The question is at which strain along [11-20] under uniaxial stress the volume per atom of WO3 (P6/mmm) equals 14.64 Å³, to within 0.03 Å³. It is answered by PET-MAD-S 1.6 calculations carried out in UPET. Runs are available only at the following settings: -2.4, -1.2, 0, +1.2 and +2.4 %.

At +2.4 %, the calculated value is 15.17 Å³. As stretching a crystal usually gives it more volume, a value that is too high indicates on which side to continue. The next run uses 0 % and yields 14.91 Å³. A straight line through the two most recent results crosses the target at approximately −2.5 %. Calculated at −2.4 %: 14.65 Å³. The tolerance is met. No further runs are made.